Matching a wanted bulk modulus within crystals of space group R-3m

Which of 11 crystals of space group R-3m has a bulk modulus of 149.6 GPa, within 9.0 GPa? The bulk modulus is calculated for one candidate at a time with MACE-MPA-0 in MACE. Previous calculations have determined the volume per atom of each candidate. These values are collected in the table below.

```
candidate   volume per atom (Å³)
Mg6ZnS7                    17.58
TaNbB2                     12.20
HfNiSi4                    15.53
Hf2Nb2MoC5                 11.68
MgGa2P2                    19.79
Ir4SiGe                    15.59
HoScSb2                    27.42
Zr3HfO8                    11.30
Ca3Zn2O5                   12.42
NaLi3Nb4N8                 11.15
Zr2TiNb2N5                 11.18
```

The choice of candidates is guided by earlier results for crystals of space group R-3m: there, a larger volume per atom mostly comes with a lower bulk modulus.

The first candidate is Ir4SiGe, with a calculated bulk modulus of 234.5 GPa.

To bring the value down, the next candidate should have a larger volume per atom. The choice is MgGa2P2, at 19.79 Å³, which gives 71.3 GPa.

The last two results, joined by a straight line, meet the target at a volume per atom of about 17.77 Å³. Of the remaining crystals, Mg6ZnS7 (17.58 Å³) is closest. It gives 71.9 GPa.

With the results at hand and the rule that steered the search, a suitable crystal would have a volume per atom somewhere between 15.59 Å³ and 17.58 Å³. Among the candidates not yet tried, none lies in that range, and the search is closed after three runs. For reference, the closest value found was 71.9 GPa, obtained for Mg6ZnS7.